Calculations with HSE06@PBE in GPAW determine the biaxial strain in the (0001) plane at which Si (P6_3/mmc) has a minimum direct gap of 1.302 eV, to within 0.030 eV. Structures: relaxed with r2SCAN prior to these calculations. Runs are available only at 0, +1, +2 and +3 %.

The search begins at 0 %, with a result of 1.682 eV. Run one sat at the edge of the available settings and came out too high. With one side left to search, +1 % is next. Result: 1.492 eV. From a straight line through the two latest results, the target is expected near +2.0 %. At +2 %, the nearest setting available, the result is 1.301 eV. This meets the target of 1.302 eV within tolerance, so no further runs are needed.